At which biaxial strain in the (100) plane does the mean nearest-neighbour distance of PbO2 (Pbcn) reach 2.130 Å, within 0.001 Å? We answer this with calculations using PET-OMAD-S+D3(BJ) in UPET. Runs are available at -1, 0, +1 and +2 % and at no other settings.

We start at 0 % and get 2.133 Å. The result is too high, and stretching a crystal usually moves its atoms apart. Following that, we choose -1 % for the next run and obtain 2.130 Å. We are now close enough to the target of 2.130 Å, and the search is complete after two runs.